To find a formation energy of -2.971 eV/atom, within 0.100 eV/atom, among 11 crystals of space group C222, I ran r2SCAN calculations in VASP for one candidate after another.

Earlier calculations provide the volume per atom for every candidate, as shown in the following table.

| candidate | volume per atom (Å³) |
|---|---|
| ZnCd3PbTe4Se | 34.7 |
| Al3SbAs2 | 25.0 |
| HfNb3O8 | 12.5 |
| AuSn2Sb2 | 26.4 |
| Si11C | 14.2 |
| HfV3O8 | 11.5 |
| Zr3TaSi8 | 16.0 |
| Hf3TiO8 | 13.2 |
| ZrTiV2Si8 | 13.9 |
| HfVMo2O8 | 12.6 |
| HfVIr2O8 | 12.2 |

For crystals of space group C222, previous results indicate that the volume per atom and the formation energy tend to rise together: where the volume per atom is larger, the formation energy is mostly higher as well. This informs the order of candidates. The first candidate is Al3SbAs2, with a calculated formation energy of -0.475 eV/atom. The value is too high. Moving to a smaller volume per atom, the next candidate was HfVIr2O8, with 12.2 Å³, and it gave -1.895 eV/atom. That is too high, so the next candidate should have a smaller volume per atom: HfV3O8, at 11.5 Å³. It gave -2.890 eV/atom. With this result, the crystal sought has been found, after three runs.